This section determines which biaxial strain in the (001) plane brings the mean nearest-neighbour distance of IrMoO5 (Amm2) to 1.889 Å within 0.002 Å, using PET-OMat-S in UPET. Calculations are available only at -1.6, -0.8, 0, +0.8 and +1.6 %.

The search starts at +1.6 %, where the result is 1.917 Å. So far the value is too high. It is known that stretching a crystal usually moves its atoms apart. The next run accordingly used 0 % and obtained 1.899 Å.

A straight line through the last two runs reaches the target at about -0.89 %. The nearest available setting is -0.8 %, which gives 1.889 Å. The value falls within the tolerance, which ends the search after three runs.